At what share of Hf replaced by Zr does the mean nearest-neighbour distance of HfS2 (CdI2 type) come to 2.5720 Å, within 0.0006 Å? Calculations with rVV10 in the unnamed code answer this. Values exist only at 0, 25, 50, 75 and 100 %, with no intermediate settings.

A first calculation at 100 % yields 2.5883 Å.

Since the result at the extreme setting was already too high, the search continues on the one remaining side with 75 %, which gives 2.5769 Å.

Continuing in the same direction to 50 % gives 2.5722 Å.

The target of 2.5720 Å is thus met within the tolerance.